Calculations with PBE in FLEUR are used to locate the strain along [001] under uniaxial stress at which the minimum direct gap of MgF2 (rutile) reaches 7.131 eV to within 0.009 eV. All structures used here were relaxed beforehand with PBEsol. Runs are limited to -2, -1, 0, +1 and +2 %, and no intermediate settings are available.

At 0 %, the starting point, the result is 7.045 eV. This is too low, and a single run does not show which way to go, so a second run is made at -2 %. It gives 7.136 eV.

The result is within the tolerance of the target value, so no further runs are needed. An interpolation between the runs places the exact value of 7.131 eV at about -1.89 %.